Which of 12 crystals of space group R3m has a longitudinal speed of sound of 5.893 km/s, within 0.100 km/s? We answer this by calculating one candidate at a time with SevenNet-l3i5 in SevenNet.

Before the search, the mean atomic mass of each candidate is available. The values are these:

| candidate | mean atomic mass (u) |
|---|---|
| AlInCdO4 | 45.5 |
| VWN | 82.9 |
| TiTaSiC | 67.2 |
| AlBN2 | 16.5 |
| CdPbSeS | 107.7 |
| AlAgAu | 110.6 |
| Mg5Te4S | 66.4 |
| Mg3Zn2Se2S3 | 45.8 |
| ZrHf4CN4 | 87.3 |
| MgHgS2 | 72.3 |
| GaIn3Sb2P2 | 90.0 |
| InAg3Au | 127.1 |

For crystals of space group R3m, earlier results indicate that the longitudinal speed of sound is mostly lower when the mean atomic mass is higher. The next candidate is chosen with this in mind.

The first candidate is TiTaSiC. Its longitudinal speed of sound comes out as 5.516 km/s.

That is too low, so a crystal with a lower mean atomic mass is next: Mg5Te4S, with a mean atomic mass of 66.4 u. It gives 3.844 km/s.

Contrary to the rule of thumb, Mg5Te4S took us further from the target. The mean atomic mass evidently does not decide everything, and the search goes on. We are below the target and go to a lower mean atomic mass: the calculation for AlInCdO4, with a mean atomic mass of 45.5 u, yields 5.853 km/s.

This value matches the target of 5.893 km/s, so the crystal is the one sought, and we stop here.